## Which strain along [100] under uniaxial stress brings Nb3Al2Mo3 (Pmm2) to the desired mean nearest-neighbour distance

The question was at which strain along [100] under uniaxial stress the mean nearest-neighbour distance of Nb3Al2Mo3 (Pmm2) comes to 2.5788 Å, within 0.0004 Å. I answered it by calculations with PBEsol in CP2K. As it stands, we can compute results at -0.8, 0, +0.8 and +1.6 % and at no other settings.

The first run, at 0 %, gave 2.5765 Å.

With the result too low, I relied on the fact that stretching a crystal usually moves its atoms apart. That points towards +0.8 %, which gave 2.5790 Å. As this is within the tolerance, no further runs were needed. The search took two runs in total.